For Sn4Se3S5 (R3m), the share of Se replaced by Te that gives a Debye temperature of 197.6 K, within 3.0 K, is sought with PET-OMat-S calculations in UPET. Runs can be made at 0, 33.3, 66.7 and 100 % and at no other settings.

A first calculation at 66.7 % yields 214.8 K. The value exceeds the target, and the right direction is not yet clear. At 33.3 %, the result is 233.6 K. The last two runs, joined by a straight line, point to about 97 %. 100 % is the closest available and gives 196.9 K. The result lies within tolerance, and the search is complete after three runs.